Runs with PBEsol in Quantum ESPRESSO are used to pin down the strain along [010] under uniaxial stress at which the effective electron mass of TiO2 (C2/m) equals 2.197 mₑ, to within 0.010 mₑ. We can run at -1.5, 0, +0.75 and +1.5 % and at no other settings.

We begin at 0 %, which gives 2.007 mₑ. The value is below the target. With only one point the direction is unknown, so we try -1.5 %, which gives 1.918 mₑ. The last step went the wrong way, so the next run is at +0.75 %, on the other side. It gives 2.084 mₑ. On a straight line through the last two results, the target would lie at about +2.28 %. The nearest setting to hand is +1.5 %. It gives 2.192 mₑ. This meets the target of 2.197 mₑ to within the tolerance, and the search ends.